# Finding the right strain along [1-100] under uniaxial stress for a target band gap of Al4C3 (R-3m)

The question here: at what strain along [1-100] under uniaxial stress does the band gap of Al4C3 (R-3m) reach 0.96 eV, within 0.03 eV? We answer it with SCAN calculations in VASP. For the structures, we relied on a prior relaxation with r2SCAN. Only the settings -4.5, -3, -1.5 and 0 % can actually be computed here.

A first run at 0 % comes out at 1.64 eV.

We started at the edge of the range and landed too high. From here the search can only go one way, so we try −1.5 %. This gives 1.45 eV.

From a linear estimate, the target should lie near −5.4 %. The closest setting available is −4.5 %, giving 0.97 eV.

This lands close enough to 0.96 eV, and we stop.